The goal is to find, among 12 crystals that contain gallium, one with a band gap of 1.6 eV to within 0.1 eV. We compute the band gap candidate by candidate, using rSCAN in GPAW 26.7.0.

Here is the mean nearest-neighbour distance for every candidate, taken from earlier calculations:

| candidate | structure | mean nearest-neighbour distance (Å) |
|---|---|---|
| ScGaCu2O4 | P-3m1 | 1.8959 |
| GaIn2AsP2 | P3m1 | 2.4802 |
| Al5GaAs6 | Pmm2 | 2.4578 |
| YGaO3 | R-3c | 2.0205 |
| AlGa3P4 | Amm2 | 2.3684 |
| Al2Ga2AsP3 | Pm | 2.3815 |
| Nb3Ga2 | P4/mbm | 2.5750 |
| Ga4As3P | P-43m | 2.4174 |
| GaN | NiAs type | 2.1298 |
| GaAlSb2 | P-4m2 | 2.6606 |
| LiGa2Rh | Heusler | 2.6020 |
| AlGaCu2O4 | P-3m1 | 1.8854 |

Earlier results for crystals that contain gallium show that those with a larger mean nearest-neighbour distance mostly have a smaller band gap, so we use that to choose.

Starting with AlGa3P4, we get a band gap of 1.9 eV. The result exceeds the target, and the search turns to a larger mean nearest-neighbour distance. The choice is Ga4As3P, at 2.4174 Å, which yields 1.2 eV. From a straight line through the last two results, we'd want a mean nearest-neighbour distance around 2.3894 Å. That points to Al2Ga2AsP3 (2.3815 Å), with a result of 1.6 eV. Here we have it: this crystal is the one we wanted.